At what pressure does Hf2GeSnO8 (Immm) reach a minimum direct gap of 1.91 eV, within 0.02 eV? I addressed this with a series of PBE calculations in CP2K. Calculations can be carried out only at the following settings: 0, 2.5, 5, 7.5 and 10 GPa.

I started the search at 0 GPa, which gave 1.75 eV. My first run, at an end of the range of settings, fell short of the target. With every remaining setting on one side of it, I continued with 2.5 GPa and obtained 1.83 eV. The last two runs, joined by a straight line, point to about 5.0 GPa. At 5 GPa, the closest available setting, I obtained 1.91 eV. This is close enough to 1.91 eV to fall within the tolerance, so no further runs were needed.